At which biaxial strain in the (001) plane does the mean nearest-neighbour distance of TiSiO4 (Pmmm) come to 1.8415 Å, within 0.0020 Å? I tried to answer this with rigid-ion Morse calculations in LAMMPS 22 Jul 2025. I could only run the calculations at -3, -2, -1 and 0 %, so the answer has to come from those settings.

I began with -1 %, which gives 1.8516 Å. So far the value was too high. It is well established that stretching a crystal usually moves its atoms apart, so the next setting to try was -2 %, and it gave 1.8409 Å. So -2 % does it, giving 1.8409 Å. The search needed two runs. Between the runs, an interpolation puts the exact value of 1.8415 Å at roughly -1.94 %.